We searched 11 crystals of space group I4_1/amd for one with a bulk modulus of 247.9 GPa, to within 5.0 GPa. Candidates were calculated one after the other with r2SCAN in the unnamed plane-wave code. The table below gives the volume per atom for each candidate, as obtained in earlier calculations.

\begin{tabular}{lr}
\hline
candidate & volume per atom (Å³) \\
\hline
ThSiO4 & 13.5 \\
ThGeO4 & 14.4 \\
HfTiC2 & 11.4 \\
ZrO2 & 14.4 \\
TaBO4 & 8.8 \\
ZnCr2O4 & 10.3 \\
TaAlO4 & 10.6 \\
TaGaO4 & 11.0 \\
TiB & 10.6 \\
TiNbC2 & 10.7 \\
Co3Ni2Pt & 11.6 \\
\hline
\end{tabular}

Earlier results for crystals of space group I4_1/amd show that those with a larger volume per atom mostly have a lower bulk modulus. We use this to guide the choice of candidates.

The first candidate is TaAlO4, whose bulk modulus comes out as 266.1 GPa. This is above the target, so we turned to HfTiC2, whose volume per atom of 11.4 Å³ is larger. Its result is 248.5 GPa. This crystal satisfies the target of 247.9 GPa, which ends the search.